Which of 11 sheets that contain germanium has an electron affinity of 3.01 eV, within 0.10 eV? I calculate the electron affinity with rev-vdW-DF2 in VASP 6.6.1, one candidate at a time. The mean nearest-neighbour distance of each candidate is known from earlier calculations and is listed below.

<table>
<tr><th>candidate</th><th>form</th><th>mean nearest-neighbour distance (Å)</th></tr>
<tr><td>Ge3SnSe4</td><td>2 layers</td><td>2.5941</td></tr>
<tr><td>GeBiSbTe4</td><td>single layer</td><td>3.0189</td></tr>
<tr><td>GeC</td><td>single layer</td><td>1.8652</td></tr>
<tr><td>GeSnSeS</td><td>2 layers</td><td>2.5544</td></tr>
<tr><td>GeSnO2</td><td>single layer</td><td>2.0145</td></tr>
<tr><td>GeAs</td><td>2 layers</td><td>2.4761</td></tr>
<tr><td>MnGeCl6</td><td>2 layers</td><td>2.3529</td></tr>
<tr><td>Ge4Se3S</td><td>single layer</td><td>2.5078</td></tr>
<tr><td>GeSb2Te3Se</td><td>single layer</td><td>2.9287</td></tr>
<tr><td>GeSnSe4</td><td>single layer</td><td>2.6221</td></tr>
<tr><td>GePbO2</td><td>single layer</td><td>2.0019</td></tr>
</table>

For sheets that contain germanium, earlier results link a larger mean nearest-neighbour distance to a larger electron affinity in most cases. I pick candidates with this in mind.

1. The search begins with GeSnSeS. Its electron affinity is 4.00 eV.
2. Too high, so I move to a smaller mean nearest-neighbour distance and pick MnGeCl6 (2.3529 Å). The result is 5.64 eV.
3. The result for MnGeCl6 moved away from the target, against the rule of thumb, so the mean nearest-neighbour distance is not all that counts. I continue the search. To bring the result down, we choose GeC, whose mean nearest-neighbour distance of 1.8652 Å is smaller. Its result is 2.96 eV.

That matches the target of 3.01 eV within the tolerance, and I stop after three runs.